We search among 8 crystals that contain magnesium for a crystal with an elastic constant C13 of 29 GPa, within 1 GPa. We calculate the elastic constant C13 for one candidate at a time with HISS in the unnamed code. The following table collects the mean nearest-neighbour distance of each candidate as obtained in earlier calculations.

```
candidate,mean nearest-neighbour distance (Å)
BaMgGa3 (I-4m2),2.837
BaMgAl3 (I-4m2),2.899
Mg2GaAgTe4 (I-42m),2.685
MgCu2SiSe4 (I-42m),2.355
BaMgSi3 (I-4m2),2.804
MgS (wurtzite),2.444
Mg2AlAgSe4 (I-42m),2.467
MgAg2SiSe4 (I-42m),2.410
```

The choice of candidates follows a trend seen in earlier results for crystals that contain magnesium. In these, a larger mean nearest-neighbour distance usually comes with a lower elastic constant C13.

The first candidate is MgAg2SiSe4, whose elastic constant C13 comes out at 45 GPa. This is too high, so we turn to a crystal with a larger mean nearest-neighbour distance: BaMgSi3, with a mean nearest-neighbour distance of 2.804 Å, gives 50 GPa. Contrary to the rule of thumb, BaMgSi3 takes the value further from the target. The mean nearest-neighbour distance evidently does not decide the outcome alone, and the search goes on. A larger mean nearest-neighbour distance should lower the result, so we calculate BaMgAl3, with 2.899 Å, and find 29 GPa. The value matches the target of 29 GPa within the tolerance, so this crystal ends the search after three runs.